The task is to find, among 16 crystals of space group P-4m2, one with a band gap of 1.733 eV, within 0.100 eV. Candidates are calculated one after another with rev-vdW-DF2 in VASP 6.6.1. The mean nearest-neighbour distance of each candidate is known from earlier calculations and is listed in the table below.

\begin{tabular}{lr}
\hline
candidate & mean nearest-neighbour distance (Å) \\
\hline
Ge2SO & 2.357 \\
GaInP2 & 2.436 \\
TaAlO4 & 1.916 \\
FeNiSe2 & 2.342 \\
Pb2TeO & 2.932 \\
SiGeO4 & 1.722 \\
TiGeO4 & 1.861 \\
MnFeSe2 & 2.375 \\
ZnGeSb2 & 2.820 \\
MgAg2F12 & 1.948 \\
Zn2TeS & 2.455 \\
HfSnO4 & 2.046 \\
CrTl2Ni3Se4 & 2.567 \\
GaAlAs2 & 2.472 \\
Pb2SeO & 2.753 \\
Hg6SeS5 & 2.590 \\
\hline
\end{tabular}

For crystals of space group P-4m2, earlier results suggest that the band gap is mostly smaller where the mean nearest-neighbour distance is larger. We use this as a guide.

The search begins with GaAlAs2, for which the band gap is 0.858 eV.

The value is too low. HfSnO4, whose mean nearest-neighbour distance is smaller at 2.046 Å, comes next and gives 1.790 eV.

This crystal therefore meets the target of 1.733 eV, and the search is complete.